The task is to find the biaxial strain in its plane at which GeSe2 (single layer) has an ionisation energy of 5.95 eV, give or take 0.02 eV. We use r2SCAN in GPAW 26.7.0 and try one setting after another. Only 0, +0.8, +1.6 and +3.2 % are available as settings for the runs, and any answer must be chosen from among them.

To get started, we calculate at 0 % and obtain 5.92 eV.

Since the first run sat at the edge of the available settings and its value was too low, all remaining candidates lie on one side. Of these, +0.8 % comes next, and it gives 6.01 eV.

The search stops at this point because the target 5.95 eV falls between the results of the neighbouring settings 0 % and +0.8 %, and both lie outside the tolerance. The closer one is 0 %, giving 5.92 eV. Interpolating along a straight line between the two results places the target at about +0.27 %.